Searching over the share of Ge replaced by C to reach a target volume per atom for Si3Ge2 (Cm)

For Si3Ge2 (Cm), we looked for the share of Ge replaced by C at which the volume per atom was 16.558 Å³, give or take 0.500 Å³. We ran PBE in CP2K at one setting after another. We could only run calculations at 0, 25, 50, 75 and 100 %, so we limited the search to these settings.

As a starting point we chose 25 %. The result was 19.184 Å³.
We were above the target and did not yet know the direction, so we tested 0 %. The result was 21.721 Å³.
We drew a straight line through the last two results. It crossed the target at about 51 %, so we ran the nearest available setting, 50 %, and got 16.608 Å³.
That was close enough, and the search ended here.

The runs described so far are gathered in the following table, in the order in which they were done.

```
share replaced (%)  volume per atom (Å³)
25                                19.184
0                                 21.721
50                                16.608
```